Pressure and the lattice parameter a of Ga2TeSe (P3m1)

For Ga2TeSe (P3m1), the pressure is sought at which the lattice parameter a equals 3.89 Å, with a tolerance of 0.01 Å. The values are obtained from calculations with MACE-MPA-0+D3(BJ) in MACE 0.3.16. The set of permitted settings comprises 0, 2, 4, 6 and 8 GPa and nothing beyond these.

The starting point is 0 GPa, which gives 3.93 Å.

It is known that pressure usually shortens the lattice parameters. As the value at this stage is too high, the search proceeds to 2 GPa, which gives 3.87 Å.

The search ends without a setting that meets the tolerance. The target of 3.89 Å falls between the values obtained for 0 GPa and 2 GPa, two neighbouring settings, and the nearer result is that of 2 GPa, namely 3.87 Å. Interpolating linearly between them gives an estimate of about 1.3 GPa.